This section asks one question. What pressure gives CaSnB2O6 (R-3) a band gap of 3.986 eV, within 0.040 eV? Runs with optB88-vdW in CP2K 2026.2 settle it. We can compute results at 0, 3, 6 and 12 GPa, and at no other setting.

The search begins at 6 GPa, with a result of 4.098 eV.

This is too high. One run does not show which way to go. So a second run is made at 3 GPa. It gives 3.919 eV. No setting meets the target of 3.986 eV. It falls between the results for 3 GPa and 6 GPa, which are neighbours. Both miss the tolerance. 3 GPa comes closest, at 3.919 eV. Linear interpolation places the target near 4.1 GPa.